### Search for the biaxial strain in the (110) plane that gives Co2Ni3Cu3 (P4mm) the wanted density

Here the question is at what biaxial strain in the (110) plane the density of Co2Ni3Cu3 (P4mm) comes to 9.266 g/cm³ within 0.009 g/cm³, and it is answered by PBEsol calculations run in VASP 6.6.1. Runs are restricted to -1, 0, +1 and +2 %.

Starting at 0 %, the calculation yields 9.382 g/cm³.

So far the result is too high, and stretching a crystal usually lowers its density. The search therefore moves to +1 %, where the value is 9.324 g/cm³.

Next, +2 % is chosen as the available setting nearest to +2.0 %, where a straight line through the last two results meets the target. It gives 9.271 g/cm³.

The search stops at +2 %, which gives 9.271 g/cm³ and so meets the target.